### Finding a crystal with a chosen density among crystals of two elements

We have 12 crystals of two elements and want the one whose density is 4.0 g/cm³, give or take 0.4 g/cm³. Each candidate is calculated separately with PBEsol in VASP. The mean atomic mass is already known for every candidate, as listed below.

| candidate | mean atomic mass (u) |
|---|---|
| Hf8N5 (P-4m2) | 115.2 |
| Ag3Sn (Pmmn) | 110.6 |
| Al7Pb (P4/mmm) | 49.5 |
| Nb2W3 (R-3m) | 147.5 |
| AlIn (zinc blende) | 70.9 |
| Ga3Co2 (P-4c2) | 65.4 |
| SrCa (CsCl type) | 63.8 |
| NiSi (NiAs type) | 43.4 |
| ZrHg3 (Cu3Au type) | 173.2 |
| TiZn2 (cubic Laves) | 59.5 |
| HfFe2 (cubic Laves) | 96.7 |
| GeO2 (P4_12_12) | 34.9 |

Earlier results for crystals of two elements show that those with a higher mean atomic mass mostly have a higher density. That is a useful guide when choosing the next candidate.

For HfFe2, the first one tried, the density is 11.9 g/cm³. That is too high, so the next candidate should have a lower mean atomic mass: GeO2, with 34.9 u. It gives 3.9 g/cm³. So this crystal is the one, found after two runs.